Finding the strain along [0001] under uniaxial stress at which ZnS (wurtzite) reaches a target minimum direct gap

Exercise: at which strain along [0001] under uniaxial stress does the minimum direct gap of ZnS (wurtzite) reach 2.26 eV, within 0.01 eV? Calculations with LDA+U in Elk answer this. The geometries come from an earlier relaxation with another method, PBEsol. We may compute the crystal at 0, +0.75, +1.5 and +2.25 % and at no other setting.

The first run, at +0.75 %, gives 2.36 eV.

Too high. A single run does not tell the direction, so we try +1.5 % as well and get 2.31 eV.

A straight line through the last two runs reaches the target at about +2.25 %. The nearest available setting is +2.25 %, which gives 2.25 eV.

This is within the tolerance, and the search stops here, after three runs.